# The density of crystals of space group Fm-3m: a targeted screening

This search looks among 10 crystals of space group Fm-3m for one whose density is 18.40 g/cm³ within 0.50 g/cm³, calculating candidates one by one with PBEsol in ABINIT 10.8.3.

The mean atomic mass is already known for every candidate and is listed in the table below.

| candidate | mean atomic mass (u) |
|---|---|
| Cs2InAgCl6 | 70.1 |
| Cs2InAgF6 | 60.2 |
| VW3 | 150.6 |
| Sc6In2O | 57.3 |
| ZnPt6Sn | 169.3 |
| Na2PbClF6 | 40.3 |
| BaTi2PbO6 | 53.6 |
| Cs2InAgBr6 | 96.8 |
| AlAg7 | 97.8 |
| Rb3SbBr6 | 85.8 |

Among crystals of space group Fm-3m, a higher mean atomic mass has mostly gone with a higher density in earlier results, which helped direct the search.

We begin with Cs2InAgCl6, which gives 4.16 g/cm³. To raise the result, we choose a crystal with a higher mean atomic mass, VW3 at 150.6 u, which gives 16.68 g/cm³. Following a linear estimate of about 161.7 u for the mean atomic mass, we choose ZnPt6Sn, the closest remaining candidate at 169.3 u, and obtain 18.35 g/cm³. That places it within the tolerance, and the search concludes after three runs.